The aim here is to find the biaxial strain in the (001) plane at which the maximum atomic spin moment of CrRh3 (Cu3Au type) reaches 1.291 μB, within 0.007 μB. Calculations with LDA in FLEUR provide the answer. Before these calculations, the crystal structures had been relaxed with a different method, PBEsol. Runs are available at -2, -1, 0, +1 and +2 % and at no other settings.

Starting at +2 %, the calculation returns 1.436 μB.

The search began at the edge of the range, where the result turned out too high. That narrowed the options to settings on one side only, and the following run, with 0 %, gives 1.357 μB.

A straight line through the last two runs reaches the target at about -1.7 %. The nearest available setting is -2 %, which gives 1.290 μB.

That falls inside the tolerance, which brings the search to a close.